MoS2 (R3m): solving for the pressure that yields a given lattice parameter a

This search looks for the pressure that brings the lattice parameter a of MoS2 (R3m) to 3.1287 Å within 0.0007 Å, using CP2K with LDA. The settings available for a run are 0, 0.5, 1 and 2 GPa, and nothing in between.

We start at 0 GPa and get 3.1359 Å. The current result is too high. It is known that pressure usually shortens the lattice parameters, so the search continues with 0.5 GPa. This gives 3.1324 Å. A linear estimate from the last two runs suggests 1.03 GPa. The nearest setting on offer is 1 GPa, and it gives 3.1292 Å. This is within the tolerance of the target, so the search stops here.